In this exercise we ask at which share of Se replaced by S the lattice parameter b of GaIn3Se4 (Pm) reaches 3.801 Å, within 0.008 Å. We answer the question with PBE+D3(BJ) calculations in the unnamed plane-wave code. Keep in mind that runs are available only at 0, 25, 50, 75 and 100 %, so the answer has to be one of these values.

Our first run is at 50 %, and it comes out at 3.877 Å.

Because the result is too high and a single run says nothing about the direction, we add a run at 75 %. The result is 3.836 Å.

The linear estimate based on the last two runs is about 96 %. Since 100 % is the nearest setting we have, we run there and find 3.800 Å.

This result is within the tolerance, which completes the search.